This memo tracks a search on Si7Ge5 (Cm). The share of Si replaced by Al is varied until the distance to the site's neighbours is 2.394 Å within 0.005 Å. All runs use PET-OMat-S in UPET 0.3.1. The calculations cover 0, 4.76, 7.14 and 14.29 %. No other settings are available.

We begin at 4.76 % and get 2.450 Å.
Too high. The direction is not yet known. A probe at 0 % gives 2.397 Å.
The target was 2.394 Å. This result is within the tolerance, so the search stops.